## Adjusting the strain along [010] under uniaxial stress to set the volume per atom of MnFeNi (Cm)

Using SevenNet-0 in SevenNet 0.13.0, we seek the strain along [010] under uniaxial stress for which the volume per atom of MnFeNi (Cm) comes to 10.678 Å³, allowing a tolerance of 0.005 Å³. Runs were possible at -1.5, -0.75, 0, +0.75 and +1.5 % and at no other settings, which limits the question to these points.

At 0 %, the initial run gives 10.649 Å³. The value so far was too low. Because stretching a crystal usually gives it more volume, the next run used +1.5 %, which gave 10.700 Å³. From the last two runs, a linear estimate puts the target at roughly +0.85 %. At +0.75 %, the closest setting available, the result is 10.676 Å³. That is close enough to the target of 10.678 Å³, and the search is complete after three runs.